Searching point defects in crystals that contain selenium for a target change in volume per atom

This page follows a search among 11 point defects in crystals that contain selenium for a change in volume per atom of 4.76 %, within 0.07 %. Each candidate gets its own PET-MAD-S 1.6+D3(BJ) calculation in UPET.

We start from the distance to the site's neighbours of each candidate, which earlier calculations provide. These values appear in the table below.

| candidate | crystal structure | defect | mean distance to neighbours (Å) |
|---|---|---|---|
| WMoSe3S | Pmn2_1 | 16.7% P | 2.430 |
| GaSe | P-6m2 | In-doped, cell of 32 atoms | 2.593 |
| ZrSeS | C2/m | P-doped, cell of 36 atoms | 2.530 |
| ZrSe3 | P2_1/m | 16.7% Bi | 3.166 |
| GaIn3Te2Se2 | P3m1 | Pb-doped, cell of 32 atoms | 2.851 |
| GeSeS | P3m1 | As-doped, cell of 27 atoms | 2.503 |
| Zn6SeS5 | P3m1 | Cl-doped, cell of 48 atoms | 2.539 |
| W2SeS3 | P-3m1 | 4.17% As | 2.549 |
| Hg4Te3Se | P-43m | 16.7% Sb | 2.715 |
| ZnCd3Te2Se2 | P3m1 | In-doped, cell of 32 atoms | 2.778 |
| Sn4Se5S3 | Cm | Bi-doped, cell of 24 atoms | 2.784 |

Among point defects in crystals that contain selenium, a larger distance to the site's neighbours mostly goes with a larger change in volume per atom, according to earlier results. This guides which candidate we try.

For Bi-doped Sn4Se5S3, the first candidate, we get 0.92 %. We need a higher result, so we take ZrSe3 with 16.7% Bi, with a larger distance to the site's neighbours of 3.166 Å. The calculation gives 4.74 %. This crystal matches the target of 4.76 %, and the search ends.